A step-by-step search among crystals that contain sulfur for a target band gap

Here is our question. Which of 13 crystals that contain sulfur has a band gap of 2.255 eV, within 0.100 eV? We calculate the band gap for one candidate at a time, using r2SCAN+D4 in VASP 6.6.1. All structures had been relaxed in advance. That relaxation used PBEsol, a different method.

The table below lists the mean atomic mass of every candidate. These values are already known.

```
candidate          mean atomic mass (u)
AlGaIn2S6 (P-6m2)                    52
Zn5SeS4 (R3m)                        53
Hg4TeS3 (I-42m)                     128
Na6LiAgS4 (C2/m)                     32
Li3SbS3 (R3c)                        34
CuInS2 (P-4m2)                       61
Li6HS2I (C2)                         23
AlInS3 (R32)                         48
MgHg2SeS2 (P3m1)                     95
K3Na5S4 (P-43m)                      30
BaCu2S2 (I4/mmm)                     66
In3SbS3 (R3c)                        80
Hg4TeS3 (P-4m2)                     128
```

Earlier work on crystals that contain sulfur gives us a hint. If the mean atomic mass is higher, the band gap is mostly smaller. We follow this hint when choosing. The first candidate is Li6HS2I. Its band gap comes out as 3.583 eV. This result is too high. So we pick a crystal with a higher mean atomic mass. We choose CuInS2, whose mean atomic mass is 61 u. It gives 0.391 eV. A straight line through the last two results puts the target at a mean atomic mass of about 39 u. Of the remaining candidates, Li3SbS3 comes nearest (34 u), and it gives 2.830 eV. The target is lower than this. We move to a crystal with a higher mean atomic mass. That is AlInS3, at 48 u. The result is 2.215 eV. This is the crystal we were looking for. The search stops here.